### Matching a required substitution energy within zinc-doped crystals

The task is to find, among 12 zinc-doped crystals, one whose substitution energy equals 6.97 eV within 0.09 eV. Each candidate is calculated in turn with GPAW 26.7.0 at the PBE level.

For each candidate, the change in volume per atom from earlier calculations is given in the table below.

```
candidate,crystal structure,defect,change in volume (%)
Co4Si3Ge,R3,"Zn-doped, cell of 32 atoms",1.807
Al5Ga3As8,P3m1,"Zn-doped, cell of 48 atoms",-0.161
RbLi2H3,P-3m1,"Zn-doped, cell of 24 atoms",9.617
BaAlGe,P-6m2,"Zn-doped, +2.25% biaxial strain in the (0001) plane, cell of 24 atoms",-0.413
Al3Ga,C2/m,"Zn-doped, cell of 36 atoms",-0.446
Li2CdSiGe2,R3m,"Zn-doped, cell of 24 atoms",1.258
GaIn2SbAs2,P3m1,"Zn-doped, cell of 24 atoms",-0.483
TiAlGa,I-4m2,"Zn-doped, cell of 24 atoms",-0.307
Li4SiGeS6,Cm,"Zn-doped, cell of 36 atoms",0.464
BN,wurtzite,"Zn-doped, cell of 48 atoms",3.446
ZrCdCu2,Heusler,"Zn-doped, cell of 32 atoms",0.461
Ga6BiAs5,Cm,"Zn-doped, cell of 36 atoms",-0.433
```

The choice is guided by earlier results for zinc-doped crystals, in which the substitution energy is mostly higher where the change in volume per atom is larger.

The first candidate is Zn-doped GaIn2SbAs2, and its substitution energy comes out as 0.53 eV.

Since the result is too low, a larger change in volume per atom is required. The candidate Zn-doped BN (3.446 %) gives 6.91 eV.

This is the crystal that was sought, and the search ends after two runs.